Finding the biaxial strain in the (001) plane that gives SiGe (zinc blende) a chosen minimum direct gap

The target is a minimum direct gap of 1.360 eV for SiGe (zinc blende). A deviation of up to 0.020 eV is acceptable. We change the biaxial strain in the (001) plane and calculate with PBE in VASP 6.6.1. Keep in mind that only a few settings are available. They are -0.75, 0, +0.75 and +1.5 %.

Our starting point is +1.5 %. There the calculation gives 1.050 eV. A result that is too low at the outermost setting leaves only one direction open. The subsequent run therefore used 0 %, for which the value was 1.369 eV. We have hit the target within the tolerance. The search is over.